Al2Cu (I4/mcm): product of resistivity and mean free path controlled by strain along [001] under uniaxial stress

Calculations with PBEsol, carried out in the unnamed code, are used to find the strain along [001] under uniaxial stress that brings the product of resistivity and mean free path of Al2Cu (I4/mcm) to 7.687 ×10⁻¹⁶ Ω m², within 0.040 ×10⁻¹⁶ Ω m². Runs exist for -1.2, 0, +1.2 and +2.4 % only.

The search begins at 0 %, with a result of 7.606 ×10⁻¹⁶ Ω m². The result falls short of the target. To find the direction, a second run follows at −1.2 % and yields 7.814 ×10⁻¹⁶ Ω m². Settings −1.2 % and 0 % sit next to each other, and their results enclose 7.687 ×10⁻¹⁶ Ω m² without either falling within the tolerance. Closest is 0 %, giving 7.606 ×10⁻¹⁶ Ω m². A linear estimate puts the target at about −0.5 %.